## Which biaxial strain in the (001) plane gives GaIn3As4 (P-43m) the density we want

For GaIn3As4 (P-43m), I searched for the biaxial strain in the (001) plane that gives a density of 5.61 g/cm³, within 0.01 g/cm³. The runs used PBEsol in GPAW. At the moment the only settings I can compute are -1.5, 0, +1.5 and +3 %.

Starting at 0 %, I got 5.54 g/cm³. Right now the value is too low. Since stretching a crystal usually lowers its density, I moved to −1.5 %. The value there is 5.61 g/cm³. That is within the tolerance, so the search stops here.